Progress on adjusting biaxial strain in the (001) plane to bring the band gap of SnSiO4 (Cmmm) to a target value

We want to find the biaxial strain in the (001) plane at which the band gap of SnSiO4 (Cmmm) comes to 2.42 eV, to within 0.03 eV, using PBEsol calculations in VASP. We can run the calculation at -2, -1, 0, +1 and +2 %, but not at settings between these values.

The first run, at 0 %, gives 2.07 eV.

Too low, and with one run we do not know in which direction to change the setting. The second run, at -1 %, gives 2.24 eV.

A linear estimate from the two most recent runs gives about -2.1 %. The nearest available setting is -2 %, which yields 2.41 eV.

That meets the target of 2.42 eV within the tolerance, which ends the search after three runs.